# Search over pressure for a set volume per atom of Cs2AgSbI6 (P4/mmm)

The question is which pressure brings the volume per atom of Cs2AgSbI6 (P4/mmm) to 43.100 Å³, within 0.800 Å³. Calculations with PET-OMat-S in UPET answer it. The set of possible settings is limited to 0, 2, 4 and 6 GPa.

Starting at 0 GPa yields 45.437 Å³.

So far the result is too high. Since pressure lowers the volume per atom, the next setting is 2 GPa. It gave 41.213 Å³.

No available setting hits 43.100 Å³ within the tolerance. The target lies between the results for 0 GPa and 2 GPa. The closest is 2 GPa, with 41.213 Å³. Interpolating linearly between 0 GPa and 2 GPa gives about 1.1 GPa.